Setting the density of AgAuPd2 (C2/m) through control of pressure

At which pressure the density of AgAuPd2 (C2/m) reaches 14.010 g/cm³, within 0.050 g/cm³, is determined below by a series of vdW-DF-cx calculations in SIESTA 5.4.2. The available runs are restricted to the settings 0, 5, 10 and 15 GPa.

Starting at 15 GPa, the calculation returns 14.656 g/cm³. The last value was too high. Because pressure raises the density, the search continued at 10 GPa, where the value is 14.338 g/cm³. A linear estimate from the last two runs places the target near 4.8 GPa. The closest setting available, 5 GPa, yields 13.986 g/cm³. This lies within the tolerance, and the search is complete after three runs.